To find a crystal among 8 crystals of space group Cm whose minimum direct gap equals 1.44 eV within 0.10 eV, we calculated the minimum direct gap candidate by candidate using B3LYP in the unnamed plane-wave code. The structures entering the calculations were taken from an earlier relaxation with PBE.

The table below gives the known mean atomic mass for every candidate.

| candidate | mean atomic mass (u) |
|---|---|
| AlGa2InO6 | 37.7 |
| Ge2Bi2Te5 | 133.5 |
| HfCdO3 | 67.8 |
| AlGa2InSe6 | 75.5 |
| Ga3InO6 | 42.0 |
| CdSiO3 | 37.7 |
| AlGa2InS6 | 47.4 |
| CdSnO3 | 55.8 |

The choice of candidates was guided by earlier results for crystals of space group Cm, in which a higher mean atomic mass mostly goes together with a smaller minimum direct gap. The search started with CdSiO3, whose minimum direct gap comes out as 1.58 eV. As the value lies above the target, the search continued with Ga3InO6, which has a higher mean atomic mass of 42.0 u and gives 3.71 eV. Against the rule of thumb, Ga3InO6 yields a value further from the target, so the mean atomic mass alone cannot account for the trend. We continued with the candidates still left. As the value lies above the target, the search continued with AlGa2InSe6, which has a higher mean atomic mass of 75.5 u and gives 1.42 eV. This candidate is accordingly the crystal in question, which brought the search to an end.